### Search over pressure for a wanted band gap of InSe (R3m)

The question was at which pressure the band gap of InSe (R3m) reaches 0.45 eV, within 0.01 eV. It was answered by calculations with PBE+D3(BJ) in VASP. No runs can be made at settings other than 0, 1.5, 3 and 4.5 GPa.

The search was started at 0 GPa, where 0.29 eV was obtained. Since the first run already used an extreme setting and its value came out too low, the search could only continue in one direction. The next run was made at 1.5 GPa, which gave 0.35 eV. A linear estimate from the last two runs puts the target at about 4.0 GPa, so the nearest setting available, 4.5 GPa, was used next. It gave 0.55 eV. The last two runs, joined by a straight line, reach the target at about 3.0 GPa. The run at 3 GPa, the nearest available setting, gave 0.45 eV. This agrees with the target of 0.45 eV within the tolerance. In total, four runs were made.

The table below gives every run mentioned above, in the sequence in which it was carried out.

| pressure (GPa) | band gap (eV) |
|---|---|
| 0 | 0.29 |
| 1.5 | 0.35 |
| 4.5 | 0.55 |
| 3 | 0.45 |